Using MACE with MACE-MPA-0, we calculate the volume per atom of 11 crystals of three elements one at a time until one comes within 0.30 Å³ of 13.78 Å³.

The mean atomic mass is already known for each candidate and is listed below.

| candidate | structure | mean atomic mass (u) |
|---|---|---|
| In3Ni4Ag3 | P2/m | 90.28 |
| LaInPt4 | F-43m | 172.34 |
| Ti2Pb3O7 | I4/mmm | 69.11 |
| MgHgO2 | Amm2 | 64.22 |
| TiMoN2 | P6_3/mmc | 42.96 |
| ZnBeS2 | P-6m2 | 34.63 |
| CoPdSi2 | Pmc2_1 | 55.38 |
| Co3Ni2Si10 | R-3m | 38.34 |
| Ni3SO6 | R3 | 30.41 |
| La3GaN4 | Pm-3m | 67.81 |
| Zr3MoC4 | C2/m | 52.21 |

The choice is guided by earlier results for crystals of three elements: those whose mean atomic mass is higher mostly have a volume per atom that is larger.

First up is MgHgO2, which gives 13.41 Å³. With the result below the target, we try Ti2Pb3O7, whose mean atomic mass of 69.11 u is higher. Its result is 13.73 Å³. So this crystal is the one sought, found in two runs.